For CsPbBr3 (Pnma), the biaxial strain in the (010) plane is varied until the calculated effective hole mass equals 1.486 mₑ within 0.005 mₑ. All runs use r2SCAN+rVV10 in VASP. The crystal structures were relaxed beforehand with a different method, r2SCAN. Calculations are available only at the settings -1.5, -1, -0.5 and 0 %.

Starting at 0 %, the calculation produces 1.550 mₑ. First run: extreme setting, value too high. Only the settings on one side remain, so -0.5 % comes next. Result: 1.515 mₑ.

From the last two runs, a linear estimate puts the target at roughly -0.91 %. At -1 %, the nearest setting available, the result is 1.488 mₑ. Since this value is within the tolerance of the target value, no further runs are needed.